**Selecting among crystals that contain niobium by effective electron mass**

Which of 15 crystals that contain niobium has an effective electron mass of 1.1 mₑ, within 0.1 mₑ? To answer this, the effective electron mass is calculated with PBE in VASP for one candidate after another.

From earlier calculations, the minimum direct gap is already known for each candidate. The values are as follows.

| candidate | minimum direct gap (eV) |
|---|---|
| Nb2O5 (C2/c) | 2.704 |
| Ba3Nb2PbO9 (P-3m1) | 2.356 |
| NbBiH2O6 (R-3) | 1.218 |
| Sr2NbBiO6 (I4/m) | 2.225 |
| YNbO4 (Pmc2_1) | 2.975 |
| NbInC2 (P6_3mc) | 0.984 |
| NbVO5 (Cm) | 1.976 |
| NbAlC2 (P6_3mc) | 1.189 |
| LaNb2AlO8 (C2) | 2.563 |
| NbTlS3 (Pnma) | 0.561 |
| NbGaO4 (Cmmm) | 1.590 |
| LuNbSiGeO8 (I-4m2) | 3.029 |
| Y4NbBi2SbO14 (C2/m) | 2.192 |
| SrLi2Nb2O7 (I4/mmm) | 2.031 |
| Rb3Ta2NbO9 (P-3m1) | 1.989 |

For crystals that contain niobium, earlier results indicate that the effective electron mass is mostly larger where the minimum direct gap is larger. The choice of candidates follows this trend.

The first candidate is Sr2NbBiO6, and its effective electron mass comes out at 0.6 mₑ. The result is below the target. We therefore move to a crystal with a larger minimum direct gap, namely Nb2O5 (2.704 eV), which gives 1.2 mₑ. This is the crystal the search was looking for.